This section describes a search for the pressure at which the calculated lattice parameter a of LuYAl2O6 (R32) equals 5.243 Å within 0.004 Å. All runs used MACE-MPA-0 as implemented in MACE. Runs are available at 0, 1.5, 3 and 6 GPa and at no other settings.

A calculation at 1.5 GPa gives a value of 5.265 Å.

The value obtained so far is too high. Since pressure usually shortens the lattice parameters, the next run was made at 3 GPa, which gives 5.253 Å.

The last step went in the right direction but not far enough, so the next run was made further on, at 6 GPa. It gives 5.231 Å.

No available setting meets the tolerance. The target, 5.243 Å, lies between the results for the neighbouring settings 3 GPa and 6 GPa, of which 3 GPa comes closer, at 5.253 Å. Interpolating linearly between them places the target at approximately 4.4 GPa.